Here the question is which of 12 films with (010) faces that contain tellurium reaches a minimum direct gap of 1.751 eV, give or take 0.090 eV. The minimum direct gap is computed for one candidate at a time, with PBEsol in VASP.

For each candidate, the mean nearest-neighbour distance is available from earlier calculations:

<table>
<tr><th>candidate</th><th>crystal structure</th><th>film</th><th>mean nearest-neighbour distance (Å)</th></tr>
<tr><td>Ru2Te3Se(010)</td><td>–</td><td>13 Å, Se at the surface</td><td>2.553</td></tr>
<tr><td>As2Te2S(010)</td><td>Cm</td><td>3.9 Å</td><td>2.441</td></tr>
<tr><td>Pb5Te3Se2(010)</td><td>C2/m</td><td>6.3 Å</td><td>2.897</td></tr>
<tr><td>GeTe2O6(010)</td><td>P2_1/c</td><td>13.7 Å</td><td>1.892</td></tr>
<tr><td>Sn2Sb2Te4Se(010)</td><td>Cm</td><td>12.2 Å</td><td>2.839</td></tr>
<tr><td>RbHfAgTe3(010)</td><td>P2_1/m</td><td>4.2 Å</td><td>2.858</td></tr>
<tr><td>Bi3SbTe5Se(010)</td><td>Cm</td><td>4.3 Å</td><td>2.777</td></tr>
<tr><td>BiSbTe2S(010)</td><td>Pm</td><td>10.5 Å</td><td>2.718</td></tr>
<tr><td>Sc2Sb2Te5Se(010)</td><td>Cm</td><td>6.0 Å</td><td>2.777</td></tr>
<tr><td>ZnCd2Te3(010)</td><td>Imm2</td><td>20.2 Å</td><td>2.686</td></tr>
<tr><td>TeO2(010)</td><td>P2_12_12_1</td><td>7.4 Å</td><td>1.891</td></tr>
<tr><td>Sn2Sb2Te5(010)</td><td>Cm</td><td>6.2 Å</td><td>2.842</td></tr>
</table>

For films with (010) faces that contain tellurium, earlier results suggest that the minimum direct gap is mostly smaller where the mean nearest-neighbour distance is larger. We use this as a guide.

First, Sc2Sb2Te5Se(010) is calculated, with a result of 0.360 eV. The result is too low. Going to a smaller mean nearest-neighbour distance leads us to As2Te2S(010) (mean nearest-neighbour distance 2.441 Å), with a result of 1.268 eV. The value is too low. GeTe2O6(010), whose mean nearest-neighbour distance is smaller at 1.892 Å, comes next and gives 2.511 eV. After three runs, we stop the search without having found the crystal we were looking for. The rule we followed, together with the values obtained so far, places the wanted mean nearest-neighbour distance between 1.892 Å and 2.441 Å. No candidate left on the list lies in that interval. The nearest value we obtained was 1.268 eV, for As2Te2S(010).